## Setting the mean nearest-neighbour distance of ZnBeO2 (I-42d) by varying the thickness of a film with (110) faces

Which thickness of a film with (110) faces gives ZnBeO2 (I-42d) a mean nearest-neighbour distance of 1.66 Å, allowing 0.01 Å? The answer comes from calculations with CHGNet 0.3.0, run in the chgnet package. Runs can only be done at 4.5, 6, 7.5 and 9 Å. Nothing in between is available.

The search begins at 7.5 Å, with a result of 1.69 Å.

The value is above the target. To find the direction, a second run is made at 9 Å, giving 1.70 Å.

Wrong direction: the next setting is 6 Å, on the opposite side, and it yields 1.68 Å.

The last step went the right way but not far enough, so the next run is at 4.5 Å. It gives 1.66 Å.

This meets the tolerance, which ends the search after four runs.